# Adjusting share of W replaced by Mo to reach a target mean nearest-neighbour distance in WO3 (ReO3 type)

For WO3 (ReO3 type), the question is which share of W replaced by Mo gives a mean nearest-neighbour distance of 1.8948 Å, with a tolerance of 0.0003 Å. The runs use PBEsol in VASP. Calculations are available only at 0, 33.3, 66.7 and 100 %.

At 66.7 %, the first calculation gives 1.8957 Å. That is too high. To find out which way the value moves, a second run is made at 33.3 %, and it gives 1.8988 Å. The last step went the wrong way, so the next run is at 100 %, on the other side. It gives 1.8950 Å. The target is reached within the tolerance, and the search finishes here.

The table below lists all of these runs in the order in which they were made.

| share replaced (%) | mean nearest-neighbour distance (Å) |
|---|---|
| 66.7 | 1.8957 |
| 33.3 | 1.8988 |
| 100 | 1.8950 |